Which of these 16 crystals that contain tellurium has a maximum zone-centre phonon frequency without LO shift of 638.9 cm⁻¹, within 10.0 cm⁻¹? We find out by running PET-MAD-S 1.6 in UPET on one candidate at a time. From earlier calculations we already have the mean nearest-neighbour distance of each candidate, and we put them in a table.

| candidate | structure | mean nearest-neighbour distance (Å) |
|---|---|---|
| Cu2TeS | I-42d | 2.3130 |
| ZnSn2Pb3Te6 | P4mm | 3.0516 |
| Mg10TeSe8S | Cm | 2.5622 |
| Sc2Sn2Te4Se | Cm | 2.8630 |
| In2Sb2Te3Se3 | Imm2 | 2.8991 |
| HfTeF2 | P4/mmm | 2.2542 |
| Zn4CdTe4S | Imm2 | 2.5476 |
| Cd2Sn2Te3Se | C2/m | 2.9991 |
| CdPbTe2 | R-3m | 3.1135 |
| CdSnTeSe | R3m | 2.9296 |
| CdSnPbTe3 | P3m1 | 3.1354 |
| Be5TeS4 | I-4m2 | 2.1541 |
| Pb4TeSeS2 | C2/m | 3.0461 |
| GaBiTeS2 | Imm2 | 2.4677 |
| Tl2BiSbTe4 | C2/m | 3.1912 |
| CdHg4Te3Se2 | C2/m | 2.9142 |

Earlier results for crystals that contain tellurium show that those with a larger mean nearest-neighbour distance mostly have a lower maximum zone-centre phonon frequency without LO shift. We use that to pick which candidate to try.

The first candidate is CdSnTeSe, which gives 142.7 cm⁻¹. That is too low, so we pick a crystal with a smaller mean nearest-neighbour distance: Be5TeS4, at 2.1541 Å, which gives 633.8 cm⁻¹. That is the one we want, so we stop the search after two runs.